Searching crystals that contain gallium for a target formation energy

We want to find, among 13 crystals that contain gallium, one with a formation energy of -0.3369 eV/atom give or take 0.0800 eV/atom. Each candidate is calculated in turn using Quantum ESPRESSO with LDA.

Each candidate's mean nearest-neighbour distance is known from previous calculations and is listed below.

```
candidate           mean nearest-neighbour distance (Å)
Y6AlGaC2 (Fm-3m)                                  2.587
GaGeTe (R-3m)                                     2.483
GaInAs2 (P-4m2)                                   2.489
GaAlP2 (P3m1)                                     2.340
Sc3GaPb (Pm-3m)                                   2.671
Ga2O3 (C2/m)                                      1.850
Al2GaSb3 (P3m1)                                   2.631
ScGaInN3 (C2/m)                                   2.130
Al5GaSb3P3 (Cm)                                   2.427
Ga2FeMoGe2 (P-4m2)                                2.487
GaRu (CsCl type)                                  2.569
V2GaO4 (spinel)                                   1.863
GaIn2AsP2 (P3m1)                                  2.442
```

Previous results for crystals that contain gallium show formation energy mostly increasing with mean nearest-neighbour distance, so the candidates are chosen with that in mind.

To begin, we calculate GaInAs2 and obtain -0.2393 eV/atom. We need to come down, so we try GaIn2AsP2, whose mean nearest-neighbour distance of 2.442 Å is smaller. The calculation gives -0.2477 eV/atom. Too high, so we pick a candidate with a smaller mean nearest-neighbour distance. Al5GaSb3P3 has 2.427 Å and gives -0.2642 eV/atom. That matches -0.3369 eV/atom within the tolerance, so this crystal is the one, found after three runs.